### Pressure required for a given change in volume per atom of Sn2Pb2Se3S (I4/mmm)

At which pressure does the change in volume per atom of Sn2Pb2Se3S (I4/mmm) equal −0.861 %, within 0.100 %? r2SCAN calculations in VASP 6.6.1 are used to answer this. Runs are available at 0.5, 1, 1.5 and 2 GPa and at no intermediate or further settings.

Starting at 1.5 GPa, the calculated value is −2.593 %. The first value is under the target. To find which way to go, 1 GPa is tried next, which gives −1.764 %. A linear estimate from the last two results gives about 0.46 GPa. The closest setting that can be used is 0.5 GPa, and it gives −0.907 %. The result is within the tolerance, which ends the search. In total, three runs were needed.